This search concerns FeNiPdPt (R3m) and its density. The target is 13.09 g/cm³, with a tolerance of 0.02 g/cm³. The setting to vary is the biaxial strain in the (10-10) plane, and the runs use EAM in LAMMPS. The only settings that can be computed are -2, -1, 0, +1 and +2 %.

We begin with a run at +2 %. This gives 12.97 g/cm³. At this point the value is too low. The relevant fact is that stretching a crystal usually lowers its density. This points to 0 % as the next setting. The run gives 13.21 g/cm³. Drawing a straight line through the last two results gives about +1.0 % for the target. The nearest setting available is +1 %. It yields 13.09 g/cm³. This is within the tolerance of the target. The search stops here.